## TaAs (I4_1md): mean nearest-neighbour distance against biaxial strain in the (001) plane

At which biaxial strain in the (001) plane does the mean nearest-neighbour distance of TaAs (I4_1md) reach 2.6239 Å, within 0.0005 Å? Calculations with PBE in CP2K answer this. Runs are possible only at -1, -0.5, 0, +0.5 and +1 %.

We start at 0 %. The result is 2.6228 Å. The current value is too low. The next setting follows from physics, because stretching a crystal usually moves its atoms apart. We choose +0.5 %. It yields 2.6251 Å. The search ends without a match. Settings 0 % and +0.5 % are neighbours, and 2.6239 Å falls between their results. Neither lies within the tolerance. Closest is 0 %, which gives 2.6228 Å. Interpolating between the two results gives about +0.24 %.